The question here is which share of V replaced by Zr gives V (bcc) a mean nearest-neighbour distance of 2.99 Å, within 0.03 Å, and we settled it with MACE-MPA-0 calculations in MACE 0.3.16. The available runs are restricted to 0, 25, 50, 75 and 100 %, and intermediate settings were not computed.

At 0 %, the starting point, the result is 2.58 Å. With the first run at an extreme setting giving too low a value, there was only one way to go, and 50 % was run next, giving 2.89 Å.

A linear estimate from the last two runs points to about 66 %. We used 75 %, as near to this as possible, and found 3.00 Å. With this the target of 2.99 Å is met within the tolerance, and the search is complete.